Among 10 crystals of three elements, we look for a minimum direct gap of 3.7 eV, to within 0.1 eV, running PBE in GPAW for one candidate after another.

Earlier calculations give the mean nearest-neighbour distance of each candidate:

| candidate | structure | mean nearest-neighbour distance (Å) |
|---|---|---|
| Li3AsTe4 | I-42m | 2.6746 |
| GeSe2O6 | P2_1/c | 1.7633 |
| HfSiO4 | P2_1/m | 1.7544 |
| Y2CdSe4 | P3m1 | 2.6631 |
| Tl2BrCl | P4/mmm | 3.4149 |
| CaMg7Si4 | P-43m | 2.7789 |
| K6MgTe4 | P6_3mc | 3.2195 |
| KSbS2 | R-3m | 2.9019 |
| AlGa2N3 | P3m1 | 1.9456 |
| MgSiN2 | I-42d | 1.8537 |

The choice is guided by earlier results for crystals of three elements: where the mean nearest-neighbour distance is larger, the minimum direct gap is mostly smaller.

First up: Li3AsTe4, with a minimum direct gap of 0.7 eV. With the value too low, HfSiO4 is tried next for its smaller mean nearest-neighbour distance of 1.7544 Å. Result: 4.7 eV. From the last two results, a straight line points to a mean nearest-neighbour distance near 1.9844 Å. Running AlGa2N3, at 1.9456 Å, gives 2.1 eV. Drawing a straight line through the last two points suggests a mean nearest-neighbour distance of roughly 1.8279 Å, so MgSiN2 (1.8537 Å) is next. It gives 3.7 eV. With a result matching 3.7 eV, this crystal is the one looked for. It took four runs.